**Selecting from crystals that contain silicon by cohesive energy**

Using VASP 6.6.1 with Hartree-Fock, we screen 8 crystals that contain silicon one by one for a cohesive energy of 2.672 eV/atom within 0.030 eV/atom. Before these calculations, each structure was relaxed with r2SCAN+D3(BJ). Each candidate's mean atomic mass is available beforehand:

```
candidate  structure  mean atomic mass (u)
Si2TeS3           Cm                 46.66
SiSeS           P2/m                 46.37
SiSe2      CdI2 type                 62.01
SiS2            Ibam                 30.74
SiTeS           Ima2                 62.58
SiO2       CdI2 type                 20.03
SiS2        P4_2/nmc                 30.74
SiS2       CdI2 type                 30.74
```

Among crystals that contain silicon, a higher mean atomic mass has mostly gone with a lower cohesive energy in earlier results, and this guides the search.

First, Si2TeS3 is calculated: 2.354 eV/atom.

This is too low, so a crystal with a lower mean atomic mass follows: SiSeS (46.37 u), giving 1.913 eV/atom.

SiSeS departs from the expected trend, moving away from the target. Factors beyond the mean atomic mass matter, and the search continues. To raise the result, the next candidate has a lower mean atomic mass: SiS2 (Ibam) at 30.74 u, yielding 2.662 eV/atom.

The search stops here: this is the crystal sought.